To find the crystal among 10 crystals of space group C2/m whose minimum direct gap is 6.9 eV, within 0.2 eV, the candidates were calculated one by one with GPAW 26.7.0 at the HSE06@PBE level. The geometries were not relaxed as part of these calculations, but had been relaxed beforehand with r2SCAN. For each candidate, the mean atomic mass is already known, as shown in the table below.

| candidate | mean atomic mass (u) |
|---|---|
| Na2HfZnO4 | 44.23 |
| C | 12.01 |
| In2Ge2O7 | 44.26 |
| In6Br5Cl | 93.66 |
| Mg2P2O7 | 20.23 |
| La2AlBiO6 | 60.98 |
| ZrO2 | 41.07 |
| HfMoN2O2 | 55.74 |
| Al2O3 | 20.39 |
| Tl6Br5Cl | 138.44 |

Previous results for crystals of space group C2/m reveal a tendency for a higher mean atomic mass to accompany a smaller minimum direct gap, and the candidates were chosen with this in mind.

The first candidate is In6Br5Cl, whose minimum direct gap comes out as 1.5 eV.

As this is too low, a crystal with a lower mean atomic mass was needed, so Mg2P2O7 (mean atomic mass of 20.23 u) came next and gave 7.8 eV.

Drawing a straight line through the last two results, the target would be reached at a mean atomic mass of about 30.72 u, so the nearest remaining candidate, Al2O3 (20.39 u), was calculated next and gives 6.9 eV.

As this falls within the allowed deviation from 6.9 eV, this crystal is the one that was sought, and the search stopped here.